This memo sets out a search for the biaxial strain in the (001) plane giving Ga4In2As5P (Pm) a band gap of 0.683 eV within 0.030 eV, using LAK calculations in VASP. The crystal structures were relaxed beforehand with PBE. Only the settings 0, +0.8, +1.6 and +2.4 % are available for calculation.

At 0 % the result is 0.793 eV.

Because the first setting was at the edge of the range and its value was too high, the remaining settings all lie in one direction. +1.6 % follows and returns 0.605 eV.

Drawing a straight line through the two most recent results puts the target near +0.94 %. At +0.8 %, the closest available setting, the result is 0.735 eV.

Neither +0.8 % nor +1.6 % gives a result within tolerance, although the target of 0.683 eV lies between them and no setting sits between the two. The closer of the pair is +0.8 %, with 0.735 eV. Interpolating linearly gives an estimate of about +1.12 %.